We look for the biaxial strain in the (0001) plane that gives WO3 (P6/mmm) a volume per atom of 15.12 Å³, within 0.02 Å³. Each run is a PBEsol calculation in GPAW 26.7.0. The available settings are 0, +0.5, +1 and +1.5 %. No other values can be used.

Run 1 is at 0 %. We get 14.99 Å³.
The current value is too low. Because stretching a crystal usually gives it more volume, the next setting is +1 %. This run gives 15.28 Å³.
A linear estimate from the last two runs gives about +0.45 %. The nearest setting available is +0.5 %. There we get 15.13 Å³.
That meets the target of 15.12 Å³. No more runs are needed.